Choosing from crystals of space group R-3m by volume per atom

Among 12 crystals of space group R-3m, the aim is one with a volume per atom of 14.0 Å³, within 0.9 Å³. Candidates are calculated one after another with PBE in VASP 6.6.1.

The mean atomic mass of each candidate is already known and is listed below.

| candidate | mean atomic mass (u) |
|---|---|
| Ta2Si2O | 86.81 |
| B6N | 11.27 |
| RbKF2 | 40.64 |
| Na2H3 | 9.80 |
| Ca2B | 30.32 |
| ScB2P3 | 26.58 |
| NbAl2N3 | 31.48 |
| AuIr | 194.59 |
| Tl2Br | 162.89 |
| CsGaAg2 | 104.59 |
| TaI | 153.93 |
| WSi2C3 | 46.01 |

In earlier results for crystals of space group R-3m, the volume per atom was mostly larger where the mean atomic mass was higher. I took this as the guide for the search.

B6N comes first. The calculation gives 7.5 Å³. The value is too low, so a higher mean atomic mass is needed. WSi2C3, at 46.01 u, gives 10.3 Å³. The last two results give a linear estimate of about 91.92 u for the mean atomic mass. Among the remaining candidates, Ta2Si2O is nearest at 86.81 u. It gives 14.3 Å³. Ta2Si2O gives 14.3 Å³, which meets the target. The search took three runs.